Among 13 crystals that contain magnesium, which one reaches a band gap of 5.67 eV within 0.20 eV? The band gap is calculated for a single candidate at a time, using PBE0@PBE in GPAW 26.7.0. The geometries were not relaxed in this step, but earlier with r2SCAN.

Each candidate comes with a known mean atomic mass, as listed below.

```
candidate    structure  mean atomic mass (u)
MgH2            rutile                  8.77
Mg2SiGeP4          I-4                 34.15
Mg2Cd4Te5S          Cm                 97.36
MgCdHgTe3         P3m1                120.02
Mg5HgS6           P3m1                 42.87
MgSnTeSe          P3m1                 87.40
MgZn3O4           Amm2                 35.56
MgCdHgTe3         Imm2                120.02
MgGeO2            Pnma                 32.23
LaLuMgO4          Aem2                 57.45
BaMgC2O6          R-3m                 28.17
Mg2Cd2Te3Se       Fmm2                 91.90
MgCd4HgS6           Cm                 72.24
```

Within crystals that contain magnesium, earlier results show the mean atomic masses and band gaps mostly moving in opposite directions, with a higher mean atomic mass usually meaning a smaller band gap. This is what guides our choice.

For the first candidate, MgZn3O4, the calculation gives 3.87 eV. To bring the result up, we choose MgH2, whose mean atomic mass is lower at 8.77 u. The calculation gives 5.59 eV. Its value matches the target of 5.67 eV within the tolerance, so this is the crystal the search was meant to find.